## Elastic constant C12 across crystals of three elements: search for a target value

Which of 11 crystals of three elements has an elastic constant C12 of 125.30 GPa, within 4.00 GPa? The elastic constant C12 is calculated with r2SCAN in the unnamed code, one candidate at a time.

Earlier calculations give the volume per atom of each candidate:

```
candidate  structure  volume per atom (Å³)
Cu2AgRh       P4/mmm                13.407
Al2FeRh      Heusler                12.395
Li3CrS4        P-43m                25.609
ZnCd3Se4       P-43m                27.203
In2CdO4       spinel                13.909
Ta2WN3           P-6                11.188
Cu4GeTe5        R-3m                21.412
SrCu2S2       I4/mmm                17.804
Al2HgTe4       P-42m                32.848
Na3BiO4        I-42m                16.837
PtTeS          F-43m                25.180
```

Among crystals of three elements, earlier results show that a larger volume per atom mostly goes with a lower elastic constant C12, and the choice follows this. For SrCu2S2, the first candidate, the elastic constant C12 is 27.16 GPa. With the value too low, Ta2WN3 is tried next for its smaller volume per atom of 11.188 Å³. Result: 264.70 GPa. Linear estimate: a volume per atom near 15.071 Å³. The closest remaining candidate is In2CdO4 at 13.909 Å³, which yields 127.34 GPa. That matches the target of 125.30 GPa, so this is the crystal the search was looking for. Total: three runs.